# The maximum zone-centre phonon frequency without LO shift of crystals that contain ruthenium and the search for a target value

Among 12 crystals that contain ruthenium, a crystal with a maximum zone-centre phonon frequency without LO shift of 152.58 cm⁻¹ is sought, with a tolerance of 20.00 cm⁻¹. Each candidate is calculated in turn, using MACE-MPA-0 in MACE.

The candidates are listed below together with their mean nearest-neighbour distance. Each value is taken from earlier calculations.

```
candidate           mean nearest-neighbour distance (Å)
NbRu3O8 (R-3)                                    2.0194
Al8Cu3Ru (C222)                                  2.5469
Ba2RuBiO6 (Fm-3m)                                2.2331
Al4NiRu (R-3m)                                   2.4849
TiPtRu3Si5 (P4mm)                                2.5596
Al7NiPt2Ru4 (P4mm)                               2.5742
RbRu2Ge2 (Fddd)                                  2.6193
AlRhRu (P3m1)                                    2.5787
AgRu (R-3m)                                      2.7463
NiRu2 (P-3m1)                                    2.6207
Sr2HfRuO6 (I4/m)                                 2.1458
Co2PdRuSi8 (Pmmm)                                2.3405
```

The choice of candidates rests on earlier results for crystals that contain ruthenium. In these, the maximum zone-centre phonon frequency without LO shift is mostly lower where the mean nearest-neighbour distance is larger.

The first candidate is RbRu2Ge2. Its maximum zone-centre phonon frequency without LO shift comes out as 244.50 cm⁻¹.

Since the result is too high, AgRu is chosen next for its larger mean nearest-neighbour distance of 2.7463 Å. It yields 160.67 cm⁻¹.

This crystal is therefore the one that was sought.